Screening crystals of space group C222 for a target Debye temperature

Our question: which of 14 crystals of space group C222 has a Debye temperature of 203.79 K, within 20.00 K? We calculate the Debye temperature for one candidate at a time, with MACE-MPA-0 in MACE.

To guide the choice, we use the mean atomic mass. It is known for all candidates, as listed below.

| candidate | mean atomic mass (u) |
|---|---|
| Al3In3As4P2 | 65.59 |
| Ti2NbSi6 | 39.68 |
| Al8CuAg3 | 50.25 |
| Si3Sn9O16 | 50.31 |
| MnFe2Ni5 | 57.51 |
| Sn9Pb3O16 | 69.50 |
| AuPdBi4Sb4 | 162.63 |
| AgAuBi8 | 197.67 |
| Al8CoCu3 | 38.79 |
| Zr3TiO8 | 37.46 |
| Zr2HfSiO8 | 43.08 |
| NbCr2Si6 | 40.60 |
| Zr3HfO8 | 48.35 |
| Ta2NbSi6 | 69.26 |

For crystals of space group C222, past results show a trend. When the mean atomic mass is higher, the Debye temperature is mostly lower. We let this guide the search. First up: Ta2NbSi6. We get a Debye temperature of 597.45 K. Above the target, so the next candidate should have a higher mean atomic mass. AuPdBi4Sb4, at 162.63 u, gives 106.18 K. Since the value is too low, a crystal with a lower mean atomic mass is chosen next. This is Sn9Pb3O16, with 69.50 u, and it gives 195.90 K. This crystal is the one we were looking for.